I want to find, among 12 crystals of two elements, one with a transverse speed of sound of 1.6 km/s within 0.1 km/s. Each candidate is calculated separately with MACE-MPA-0 in MACE 0.3.16.

From earlier calculations, the candidates have the following volumes per atom.

```
candidate    structure  volume per atom (Å³)
V3C2              Pnma                  9.75
MgAl           WC type                 19.71
V13Ni3          P4/mmm                 12.91
FeGe2           P4/mmm                 14.48
SrI2          fluorite                 43.48
PtP2              C2/c                 16.98
CdSe       zinc blende                 30.30
Si7Sn5            P3m1                 26.31
Ge5C3            P-43m                 14.59
CoW7             Im-3m                 15.55
SnP2              Pa-3                 21.44
InPt3       Cu3Au type                 16.68
```

I choose using a trend from earlier results for crystals of two elements: where the volume per atom is larger, the transverse speed of sound is mostly lower.

1. I start with SnP2, whose transverse speed of sound comes out as 2.8 km/s.
2. To bring the value down I need a larger volume per atom, so I calculate CdSe (30.30 Å³) and find 1.5 km/s.

The result is within the tolerance, so this is the crystal I wanted.